The question to be answered is at which pressure the volume per atom of PbSe (rock salt) reaches 28.28 Å³, within 0.10 Å³. It is answered by calculations with r2SCAN in GPAW. The settings at which a calculation may be performed are restricted to 0, 2, 4 and 6 GPa.

A first run is made at 4 GPa, and a value of 27.47 Å³ is obtained.
The next setting is fixed by the observation that pressure lowers the volume per atom. As the present value is too low, the run is made at 0 GPa. It gives 29.36 Å³.
A straight line through the last two runs reaches the target at about 2.3 GPa. The nearest available setting is 2 GPa, which gives 28.33 Å³.
The result agrees with the target within the tolerance, so the search is stopped after three runs.

The table below lists the runs described above, in the order in which they were performed.

| pressure (GPa) | volume per atom (Å³) |
|---|---|
| 4 | 27.47 |
| 0 | 29.36 |
| 2 | 28.33 |